We seek the pressure at which the maximum zone-centre phonon frequency without LO shift of SiO2 (P6_322) reaches 1252.45 cm⁻¹ within 4.00 cm⁻¹, using calculations with PBE in VASP 6.6.1. Runs exist for 0, 2, 4, 6 and 8 GPa and for no other setting.

The calculation at 0 GPa comes first and gives 1226.50 cm⁻¹. The first run used an extreme setting and gave a value below the target, so only settings on one side remain. The next is 2 GPa, which gives 1250.83 cm⁻¹. The result matches the target of 1252.45 cm⁻¹ within tolerance, and no further runs are needed.